This search looked for a crystal among 11 crystals that contain gold whose minimum direct gap came to 1.35 eV within 0.10 eV, calculating each candidate in turn with HSE06 in VASP 6.6.1. Before the search, the volume per atom of each candidate was known from earlier calculations. The values were these.

| candidate | volume per atom (Å³) |
|---|---|
| AlAuS2 (R-3m) | 19.397 |
| Al2CuAuSe4 (I-4) | 23.013 |
| AlAu2BSe4 (I-4) | 21.434 |
| Ca2AuAs (Heusler) | 23.980 |
| GaAuS2 (R-3m) | 20.201 |
| ScAuO2 (R-3m) | 13.907 |
| Sr2AuAs (Heusler) | 27.855 |
| AuIrS2 (R-3m) | 19.234 |
| LaScAu2O4 (C2/m) | 16.540 |
| In3AuP2Te2 (P-4m2) | 29.213 |
| Au2Se (Pn-3m) | 28.712 |

Since earlier results for crystals that contain gold had mostly paired a larger volume per atom with a smaller minimum direct gap, this relation was used to pick the next candidate.

1. The first candidate was GaAuS2, with a minimum direct gap of 2.49 eV.
2. Since the value was above the target, the search moved to a larger volume per atom with Ca2AuAs, at 23.980 Å³, which gave 0.33 eV.
3. A linear estimate through the last two results suggested a volume per atom near 22.195 Å³. The nearest remaining candidate, AlAu2BSe4 at 21.434 Å³, yielded 1.33 eV.

This was the crystal that had been looked for, and the search ended.